The aim was to find the biaxial strain in the (0001) plane for which the in-plane stress of NbGeC2 (P3m1) equals 3.4 GPa to within 0.7 GPa. To this end, PBEsol calculations were run with VASP. Only the settings -2, -1, +1 and +2 % can be used for the runs.

The search was started at −2 %. The result was −7.9 GPa. So far the result is too low. It is known that more stretching needs more tensile stress. Accordingly, −1 % is chosen as the next setting, and −3.8 GPa is obtained.

The last two results, joined by a straight line, place the target at about +0.8 %. At +1 %, the nearest setting available, 3.5 GPa was obtained. This lies within the tolerance, and the search is ended.

The runs are summarized below in chronological order.

| strain (%) | in-plane stress (GPa) |
|---|---|
| −2 | −7.9 |
| −1 | −3.8 |
| 1 | 3.5 |